Here we look for a crystal with a formation energy of -0.62 eV/atom, within 0.10 eV/atom, among 13 crystals of space group R3. One candidate at a time is calculated with r2SCAN using VASP 6.6.1. From earlier calculations we already know the volume per atom of each candidate. The table lists them.

| candidate | volume per atom (Å³) |
|---|---|
| LuAl2GaO6 | 9.9 |
| SnSbPS6 | 21.8 |
| Mg3Al2S6 | 22.9 |
| Cd2Ge2Br3N3 | 18.3 |
| Co3IrSi4 | 11.3 |
| Sc2FeRuO6 | 11.0 |
| LuScO3 | 12.7 |
| Pt4Bi3Sb5 | 24.0 |
| TiW | 16.3 |
| Zn5CdSe4S2 | 22.6 |
| SrHfFe2O6 | 11.8 |
| BaCaScNbO6 | 13.4 |
| Si7Ge | 18.4 |

Earlier results for crystals of space group R3 show that those with a larger volume per atom mostly have a higher formation energy. We can use this to guide the choice. We begin with TiW. Its calculated formation energy is 0.07 eV/atom. That is too high, so next is a crystal with a smaller volume per atom: LuScO3, at 12.7 Å³. It gives -3.85 eV/atom. That falls short, so the next candidate is BaCaScNbO6, with a larger volume per atom of 13.4 Å³. Its result is -3.42 eV/atom. After three runs, it is time to take stock. The rule behind the search, together with the results we have, places the wanted volume per atom between 13.4 Å³ and 16.3 Å³. No candidate that is still untried lies in that range. Of everything computed, TiW came nearest, at 0.07 eV/atom.